We have 11 crystals that contain hafnium. We want one whose effective electron mass is 0.64 mₑ, give or take 0.03 mₑ. The effective electron mass comes from PBE calculations in VASP 6.6.1, one crystal after another.

Here is the band gap for each candidate, taken from earlier calculations.

```
candidate	structure	band gap (eV)
ZrHfNi2Sn2	R3m	0.420
HfS2	Fd-3m	0.673
Zr3HfO8	C2/c	4.118
Hf4SN4O	Cm	3.032
Ba3Zr2HfO9	Cmmm	3.226
Zr2HfSiO8	Amm2	3.509
HfTiS4	P2_1/m	0.621
Hf2SiGeO8	Cmmm	1.535
MgHfO3	R3m	1.896
Li8HfO6	R-3	5.424
HfSi2GeO8	Pm	1.924
```

We use a trend from earlier results. In crystals that contain hafnium, the effective electron mass is mostly larger when the band gap is larger. First candidate: Hf4SN4O. Result: 1.15 mₑ. This is too high. So the next crystal should have a smaller band gap. We take HfS2, with band gap 0.673 eV. It gives 0.32 mₑ. A straight line through the last two results reaches the target at a band gap near 1.582 eV. The closest candidate still left is Hf2SiGeO8 (1.535 eV), which gives 0.39 mₑ. Too low. We move to a larger band gap and pick HfSi2GeO8, whose band gap is 1.924 eV. This gives 0.52 mₑ. Result: no match. By the search rule and the data so far, the band gap should lie between 1.924 eV and 3.032 eV. The remaining candidates all fall outside this range. Closest result: HfSi2GeO8, with 0.52 mₑ.